Here's the question: at which share of F replaced by Br does the mean nearest-neighbour distance of RbF (rock salt) reach 3.3442 Å, to within 0.0300 Å? We answer it with PET-OMAD-S calculations in UPET. The runs available to us cover 0, 25, 50, 75 and 100 %, and nothing in between.

The first run, at 25 %, gives 3.0563 Å. That's too low, and from one run we can't tell which way to move, so the next run is at 50 %. It gives 3.2156 Å. From a linear estimate based on the last two runs, the target should be near 70 %, so the next run is at 75 %, the nearest available, giving 3.3311 Å. Close enough to 3.3442 Å, and the search ends after three runs.